### Target Fermi velocity: a search among crystals of space group P2/m

The aim is to find, among 14 crystals of space group P2/m, one with a Fermi velocity of 2.640 ×10⁵ m/s within 0.100 ×10⁵ m/s. Candidates are calculated one by one using PBE in VASP.

Earlier calculations give the following values of mean nearest-neighbour distance for the candidates.

| candidate | mean nearest-neighbour distance (Å) |
|---|---|
| MnFeCo2 | 2.451 |
| NiCu2Ag | 2.635 |
| TaNbRe2 | 2.751 |
| MnCo3 | 2.442 |
| MnFe2Ni | 2.468 |
| Au2PdPt | 2.859 |
| PtIr3 | 2.662 |
| ScTaMo2 | 2.768 |
| ScNb3 | 2.855 |
| TiTaAg2 | 2.847 |
| CoCu2Pt | 2.605 |
| MnFe3 | 2.425 |
| MnFeCoNi | 2.473 |
| ScVMo2 | 2.682 |

The choice of candidate is guided by earlier results for crystals of space group P2/m: in these, the mean nearest-neighbour distance and Fermi velocity mostly rise together, so a larger mean nearest-neighbour distance points to a higher Fermi velocity.

1. The calculation for PtIr3, the first candidate, yields a Fermi velocity of 4.659 ×10⁵ m/s.
2. As the value exceeds the target, a crystal with a smaller mean nearest-neighbour distance is chosen next. This is MnFe3, at 2.425 Å, and the result is 2.648 ×10⁵ m/s.

That matches the target within the tolerance, and the search stops.